Search among crystals that contain nitrogen by maximum zone-centre phonon frequency without LO shift

Using VASP and PBEsol, the maximum zone-centre phonon frequency without LO shift of 10 crystals that contain nitrogen is calculated one candidate at a time until a value of 554.2 cm⁻¹ within 70.0 cm⁻¹ is found.

The mean atomic mass is already known for each candidate and is listed below.

```
candidate	structure	mean atomic mass (u)
Cs2LiIrC6N6	Fm-3m	39
KN3	R-3m	20
CaMg2BiN	P4/mmm	62
Li2GeN2	I4/mmm	23
Zr3Si3N8	P-6	34
GaBN2	P-4m2	27
Zr4AlSiN2	P-6m2	56
Zn3N2O8	P2_1/c	27
Ga4SbN3	Amm2	55
TiMo2CN2	P-6m2	47
```

For crystals that contain nitrogen, earlier results indicate that the maximum zone-centre phonon frequency without LO shift is mostly lower where the mean atomic mass is higher. Candidates are chosen accordingly.

1. A value of 934.6 cm⁻¹ is calculated for the first candidate, GaBN2.
2. As the last value lies above the target, Zr3Si3N8, with a higher mean atomic mass of 34 u, follows. It yields 951.5 cm⁻¹.
3. The value obtained for Zr3Si3N8 moved in the wrong direction, so the mean atomic mass alone does not decide the outcome. Further candidates are calculated. With the result too high, TiMo2CN2 is calculated next, as its mean atomic mass of 47 u is higher. The value obtained is 691.3 cm⁻¹.
4. A straight-line estimate through the last two results gives a mean atomic mass of about 54 u. The nearest remaining candidate, Ga4SbN3 at 55 u, yields 598.4 cm⁻¹.

This is the crystal that was looked for. The search is concluded after four runs.